This search concerns BaCaTi2O6 (P4/mmm) and its transverse strain. The target is -0.277 %, with a tolerance of 0.040 %. The setting to vary is the strain along [110] under uniaxial stress, and the runs use r2SCAN in VASP 6.6.1. Calculations are available only at -1.6, -0.8, +0.8 and +1.6 %.

The search starts at -0.8 %. The result is 0.192 %. The last value was too high. It is known that a crystal that is stretched in one direction usually shrinks across it. We therefore try +0.8 %. With this setting the result is -0.185 %. The last step went the right way but not far enough. The next run is at +1.6 %, further on. It gives -0.363 %. No available setting meets the target. The results for +0.8 % and +1.6 % lie on either side of -0.277 %. Both miss the tolerance. The closest is +1.6 %, which gives -0.363 %. Straight-line interpolation puts the target at about +1.21 %.